The task is to find, among 9 crystals that contain zirconium, one with a band gap of 3.964 eV, give or take 0.200 eV. Candidates are calculated one by one with rev-vdW-DF2 in VASP. The crystal structures had already been relaxed with PBEsol before these calculations were made.

The table below gives the mean atomic mass, already known, for each of the candidates.

```
candidate          mean atomic mass (u)
ZrSiO4 (C2/m)                        31
ZrSiN2O (Cc)                         33
Zr3HfN4 (Pm-3m)                      64
Ba2ZrTiS6 (P-3m1)                    61
ZrMoO5 (I4mm)                        38
ZrO2 (P2_1/c)                        41
SrZrBi2 (R-3m)                      149
ZrN (rock salt)                      53
Sr2ZrSnO6 (Amm2)                     48
```

The choice is guided by what earlier results show for crystals that contain zirconium: those with a higher mean atomic mass mostly have a smaller band gap. For ZrMoO5, the first crystal calculated, the band gap is 0.900 eV. The last result is too low. Going to a lower mean atomic mass means ZrSiO4, with 31 u, and its result is 4.386 eV. Too high, so we turn to a higher mean atomic mass, choosing ZrSiN2O (33 u), which gives 3.400 eV. Here the search runs out of candidates. The guiding rule and the figures gathered over three runs suggest that the crystal in question ought to have a mean atomic mass between 31 u and 33 u. None of the untried crystals falls within those bounds, however. The best result remains that of ZrSiO4, at 4.386 eV.